# Tuning the density of states near the Fermi level of RuBiO3 (R3c) by biaxial strain in the (0001) plane

At what biaxial strain in the (0001) plane is the density of states near the Fermi level of RuBiO3 (R3c) equal to 0.79 states/eV per atom, within 0.01 states/eV per atom? PBE calculations in VASP 6.6.1 give the answer. Calculations can be done at -3.6, -2.4, -1.2 and 0 % and at no other setting.

The search starts at 0 %, with a result of 0.69 states/eV per atom.
Starting at the extreme setting left a value that is too low. Every remaining setting lies on one side. The next run uses −2.4 % and gives 0.77 states/eV per atom.
Still short of the target after a step in the right direction. At −3.6 % the result is 0.79 states/eV per atom.
This is within the tolerance of the target, so the search ends.

The runs, in the order in which they were carried out, are as follows.

```
strain (%)  DOS within 0.2 eV of the Fermi level (states/eV per atom)
0                                                                0.69
−2.4                                                             0.77
−3.6                                                             0.79
```